Finding a target longitudinal speed of sound within crystals with the rock-salt structure

Among 13 crystals with the rock-salt structure, we look for a longitudinal speed of sound of 3.2 km/s, allowing a tolerance of 0.3 km/s. The longitudinal speed of sound is computed with WC in SIESTA, one candidate at a time.

As a starting point, the table below gives the mean nearest-neighbour distance of each candidate, taken from earlier calculations.

| candidate | mean nearest-neighbour distance (Å) |
|---|---|
| ZnTe | 2.8230 |
| CdS | 2.6979 |
| CdTe | 2.9895 |
| SnO | 2.5292 |
| InN | 2.3392 |
| LiH | 2.0021 |
| RbH | 2.9681 |
| CdSe | 2.8117 |
| TiC | 2.1533 |
| PbTe | 3.2344 |
| HgTe | 2.9781 |
| NaH | 2.4055 |
| ScS | 2.5761 |

In crystals with the rock-salt structure, as earlier results show, those with a larger mean nearest-neighbour distance mostly have a lower longitudinal speed of sound. The search is directed accordingly.

The search begins with ScS. Its longitudinal speed of sound is 7.2 km/s. This is too high, so a crystal with a larger mean nearest-neighbour distance comes next: PbTe, whose mean nearest-neighbour distance is 3.2344 Å. It gives 3.2 km/s. No further crystals need to be examined, since this one meets the target within the tolerance.